## Finding the strain along [100] under uniaxial stress at which TaNbP2 (Imm2) reaches a set volume per atom

The task is to find the strain along [100] under uniaxial stress at which TaNbP2 (Imm2) has a volume per atom of 15.91 Å³, to within 0.01 Å³. I use r2SCAN in the unnamed code for the runs. The workflow only runs at a fixed set of settings, so I can choose among -1, -0.5, 0, +0.5 and +1 % and no other values.

At -1 %, the first calculation yields 15.80 Å³. At this point the result was too low. It is known that stretching a crystal usually gives it more volume, so the next run used 0 % and gave 15.85 Å³. From the last two runs, a linear estimate gives roughly +1.20 %. I use +1 %, as close as the settings allow, and get 15.91 Å³. That is within the tolerance, so the search stops here.